Crystals of three elements: locating a target band gap

Among 11 crystals of three elements, the one sought has a band gap of 4.79 eV, allowing 0.20 eV. Its band gap is obtained candidate by candidate with HSE06 in VASP. Relaxed structures served as input, obtained beforehand with PBEsol.

Known values of mean atomic mass for all candidates are listed below.

| candidate | mean atomic mass (u) |
|---|---|
| ScAlO3 (R32) | 23.99 |
| NaNbO3 (P4/mbm) | 32.78 |
| GeC3O8 (C2) | 19.72 |
| AlIn3O6 (R3) | 46.74 |
| LiIO3 (P6_3) | 36.37 |
| CdGeP2 (R3m) | 61.75 |
| TiZnO3 (R3c) | 32.25 |
| MgSiN2 (Pna2_1) | 20.10 |
| Na3AuO (Pm-3m) | 56.39 |
| BaSr3S4 (Pm-3m) | 66.05 |
| AlGaO3 (R-3c) | 28.94 |

For crystals of three elements, earlier results show that the band gap is mostly smaller where the mean atomic mass is higher. This rule guides which candidate comes next. The first candidate is NaNbO3, with a band gap of 2.93 eV. The value is below the target. A candidate with a lower mean atomic mass, GeC3O8 at 19.72 u, gives 6.36 eV. The last two points, taken on a straight line, suggest a mean atomic mass of about 25.70 u. The best remaining match is ScAlO3, with 23.99 u, and its result is 6.38 eV. The result for ScAlO3 moved away from the target, against the rule of thumb, so the mean atomic mass is not all that counts. With the result too high, TiZnO3 is chosen for its higher mean atomic mass of 32.25 u. It returns 4.46 eV. Linear estimate: a mean atomic mass near 30.83 u. The closest remaining candidate is AlGaO3, at 28.94 u, with a result of 4.83 eV. The search ends here, since this crystal meets the target of 4.79 eV.